### Share of Te replaced by As as a means of setting the maximum gap near the Fermi level of CdPbTeS (R3m)

At what share of Te replaced by As does the maximum gap near the Fermi level of CdPbTeS (R3m) reach 0.53 eV, within 0.01 eV? We answer this with r2SCAN calculations in VASP. Runs are limited to 0, 7.69, 14.29 and 25 %, and no intermediate settings are available.

The initial calculation at 14.29 % yields 0.46 eV. This is too low, and a single run does not show which way to go, so a second run is made at 7.69 %. It gives 0.47 eV. The last step went the right way but not far enough, so the next run is at 0 %, further on. It gives 0.53 eV. This agrees with the target of 0.53 eV within the tolerance, and the search ends after three runs.